Goal: find the biaxial strain in its plane at which the band gap of Sb2TeSeS (single layer) reaches 0.64 eV, within 0.02 eV. Calculations with PBE in FLEUR MaX-R8.1 answer this. We can run at 0, +1.5, +3 and +4.5 %, nothing in between.

First run at 0 % gives 0.90 eV. +1.5 % comes next, because the first run, made at an extreme setting, gave too high a value and left settings on one side only. Result: 0.76 eV.

The last two runs give a linear estimate of about +2.8 %. Nearest available: +3 %, with 0.64 eV. The search ends with this run, as the result lies within the tolerance.